The pressure required for the density of Ta5NbRu6 (C2/m) to reach 14.62 g/cm³, within a tolerance of 0.02 g/cm³, is located by a series of PBEsol runs in CP2K. The search was confined to the discrete settings 0, 2, 4 and 6 GPa.

At 0 GPa, a value of 14.30 g/cm³ is obtained. Because pressure raises the density and the current value was too low, 2 GPa was chosen for the next run, giving 14.40 g/cm³. The target is estimated at roughly 6.4 GPa by a straight line through the last two points. The calculation is performed at the nearest available setting, 6 GPa, giving 14.61 g/cm³. The target of 14.62 g/cm³ is thus met within the tolerance, and no further runs were required.